The target was a band gap of 1.635 eV, within 0.070 eV, among 10 sheets that contain silicon. Calculations used PBEsol in the unnamed plane-wave code, one candidate at a time.

The mean nearest-neighbour distance of each candidate was known from earlier calculations and is listed below.

| candidate | mean nearest-neighbour distance (Å) |
|---|---|
| Si2Sn2TeSe5S2 | 2.46 |
| Si3GeSn2P6 | 2.33 |
| Si6GeSn5P12 | 2.34 |
| SiSnP2 | 2.37 |
| Si2Sn2Te3Se3S2 | 2.49 |
| Si2Sn2Te5SeS2 | 2.53 |
| SiSnTe3S | 2.56 |
| SiSnSe3S | 2.45 |
| Si4BrN4Cl3 | 2.00 |
| Si3Ge2SnP6 | 2.31 |

Earlier results for sheets that contain silicon showed that those with a larger mean nearest-neighbour distance mostly had a smaller band gap. This trend guided the choice of candidates.

The search began with Si2Sn2TeSe5S2, which gave 0.000 eV. Below target, so the search moved to a smaller mean nearest-neighbour distance: Si3Ge2SnP6 (2.31 Å) gave 1.481 eV. Too low. A smaller mean nearest-neighbour distance was sought, and Si4BrN4Cl3, at 2.00 Å, gave 2.675 eV. The search, aimed at 1.635 eV, stopped with no candidate left to try in the indicated range. The data collected and the rule guiding the search put the mean nearest-neighbour distance of the wanted crystal between 2.00 Å and 2.31 Å. The closest value obtained was 1.481 eV, for Si3Ge2SnP6.